Finding the strain along [0001] under uniaxial stress that gives AlCuO2 (R-3m) the wanted uniaxial stress

At which strain along [0001] under uniaxial stress does AlCuO2 (R-3m) have a uniaxial stress of -11.34 GPa? We accept a deviation of 1.00 GPa. The calculations use LDA in VASP 6.6.1. Pick the setting from this list: -2, -1, +1 and +2 %. Other values cannot be run.

The search starts at -1 %, with a result of -5.88 GPa. The current value is too high. Because more stretching needs more tensile stress, the next setting is -2 %. This run gives -11.91 GPa. This lies within the tolerance. The search took two runs. By interpolation between the runs, the value -11.34 GPa lies at about -1.91 %.